Which pressure gives WS3 (P4/ncc) a lattice parameter c of 9.9982 Å, allowing 0.1000 Å? The answer comes from calculations with PBEsol, run in SIESTA 5.4.2. Runs can only be done at 0, 1.5, 3 and 6 GPa. Nothing in between is available.

A first run at 0 GPa gives a value of 11.2883 Å. We know that pressure usually shortens the lattice parameters. With the value so far too high, the next setting to try is 1.5 GPa. It gives 10.6389 Å. From a linear estimate through the last two points, the target lies near 3.0 GPa. The closest available setting, 3 GPa, yields 10.0523 Å. The target of 9.9982 Å is met within the tolerance, and the search finishes after three runs.